This search targets an in-plane stress of 0.358 GPa (within 0.070 GPa) for KNaI2 (R-3m), varying the biaxial strain in the (0001) plane. All runs use PET-MAD-S 1.6 in UPET 0.3.1. Runs can be performed at -3, -1.5, +1.5 and +3 %, but not at any intermediate setting.

We start at -3 %, which gives -0.713 GPa.

The result so far is too low. Since more stretching needs more tensile stress, we move to -1.5 %, which gives -0.358 GPa.

A linear estimate from the last two results points to about +1.5 %, so we run at +1.5 % and obtain 0.339 GPa.

This matches the target of 0.358 GPa within the tolerance, so the search ends.